Matching of a target Fermi velocity within a set of crystals of space group Pmm2

The task is to identify which of 9 crystals of space group Pmm2 has a Fermi velocity of 3.94 ×10⁵ m/s within 0.20 ×10⁵ m/s. Candidates are calculated one after another with PBEsol, using CP2K 2026.2.

For each candidate, the mean nearest-neighbour distance has been obtained in earlier calculations. These values are collected in the table below.

| candidate | mean nearest-neighbour distance (Å) |
|---|---|
| ZnCd2Pd | 2.78 |
| In3Sb | 3.18 |
| VWN2 | 2.11 |
| TaWC2 | 2.20 |
| VWC2 | 2.14 |
| NbWC2 | 2.20 |
| PtRhMo2 | 2.72 |
| TaNbCN | 2.23 |
| IrRu3 | 2.65 |

In earlier results for crystals of space group Pmm2, the mean nearest-neighbour distance and the Fermi velocity mostly increase together. This relation, limited to crystals of space group Pmm2, served as a guide in the search.

The search is started with PtRhMo2, which gives 5.36 ×10⁵ m/s.

A crystal with a smaller mean nearest-neighbour distance is required because the result lies above the target. IrRu3, with a mean nearest-neighbour distance of 2.65 Å, is calculated next and gives 6.05 ×10⁵ m/s.

Contrary to the expected trend, the value for IrRu3 lies further from the target. This shows that the mean nearest-neighbour distance is not the only relevant factor, and further candidates are calculated. Since the value is too high, the search moves to a smaller mean nearest-neighbour distance. For TaNbCN, with 2.23 Å, 3.84 ×10⁵ m/s is obtained.

As this value lies within the tolerance of the target, the search among the crystals was concluded with this candidate.